### Screening of crystals of two elements for a target density

The 11 candidates are crystals of two elements, and the aim is a density of 2.196 g/cm³ within 0.200 g/cm³. Calculations use PBEsol+U in Quantum ESPRESSO, one candidate per run. Known in advance for all candidates is the mean atomic mass, given in the following table.

```json
[
  {"candidate": "CdS", "structure": "zinc blende", "mean atomic mass (u)": 72},
  {"candidate": "TiO2", "structure": "I4_1/amd", "mean atomic mass (u)": 27},
  {"candidate": "SiO2", "structure": "P4_12_12", "mean atomic mass (u)": 20},
  {"candidate": "TiO2", "structure": "P4_2/nmc", "mean atomic mass (u)": 27},
  {"candidate": "SnO2", "structure": "Fd-3m", "mean atomic mass (u)": 50},
  {"candidate": "MgO", "structure": "zinc blende", "mean atomic mass (u)": 20},
  {"candidate": "GeO2", "structure": "P3_121", "mean atomic mass (u)": 35},
  {"candidate": "HgS", "structure": "zinc blende", "mean atomic mass (u)": 116},
  {"candidate": "ZnS", "structure": "zinc blende", "mean atomic mass (u)": 49},
  {"candidate": "MgS", "structure": "zinc blende", "mean atomic mass (u)": 28},
  {"candidate": "HfO2", "structure": "P4_2/nmc", "mean atomic mass (u)": 70}
]
```

The choice was guided by earlier results for crystals of two elements: where the mean atomic mass is higher, the density is mostly higher as well.

The first candidate is ZnS, with a density of 4.155 g/cm³.

To bring the result down, TiO2 (I4_1/amd) is calculated next, with a lower mean atomic mass of 27 u. It gives 3.852 g/cm³.

Above target, so the next candidate has a lower mean atomic mass: SiO2 at 20 u, giving 2.255 g/cm³.

This crystal meets the target. The search was completed in three runs.